At what pressure does the band gap of Cd2Ag4GeSnS8 (Pm) come to 0.615 eV, give or take 0.010 eV? This search answers the question with PBEsol calculations run in SIESTA. The structures were not relaxed with the method used for these calculations. They come from an earlier relaxation with r2SCAN. Runs are available at 0, 1.5, 3 and 4.5 GPa and at no other settings.

At 0 GPa, the starting point, the calculation yields 0.543 eV. With the starting setting at the edge of what is available and its result below the target, the search can only proceed in one direction. It moves to 1.5 GPa, where the calculation returns 0.593 eV.

The last step did not go far enough, although its direction was right. A run further along, at 4.5 GPa, yields 0.690 eV. The target is bracketed by the runs at 1.5 GPa and 4.5 GPa. A run at 3 GPa, in between, gives 0.642 eV. The search ends without a match. The target of 0.615 eV falls between the results of 1.5 GPa and 3 GPa, which are adjacent among the available settings, yet neither comes within the tolerance. Of the two, 1.5 GPa is closer, at 0.593 eV, and linear interpolation puts the target near 2.2 GPa.